**Worked example: which biaxial strain in the (001) plane yields the wanted birefringence for AlN (rock salt)**

The birefringence of AlN (rock salt) depends on the biaxial strain in the (001) plane. We look for the biaxial strain in the (001) plane at which it equals 0.064, within 0.005. All runs use PBEsol in the unnamed code. The calculations are limited to the settings -3.6, -2.4, -1.2 and 0 %.

A first calculation at 0 % yields 0.000. A first result below the target at the outermost setting leaves only one direction open. The search therefore turns to -1.2 % and finds 0.024.

We draw a straight line through the last two results. It meets the target near -3.2 %. We run at -3.6 %, the closest setting, and get 0.074. The results at -3.6 % and -1.2 % bracket the target. The next run is at -2.4 %, between the two. This gives 0.048. Look at the neighbouring settings -3.6 % and -2.4 %. Their results bracket 0.064. Both miss the tolerance. The best available choice is -3.6 %, at 0.074. Interpolating linearly gives an estimate of about -3.1 %.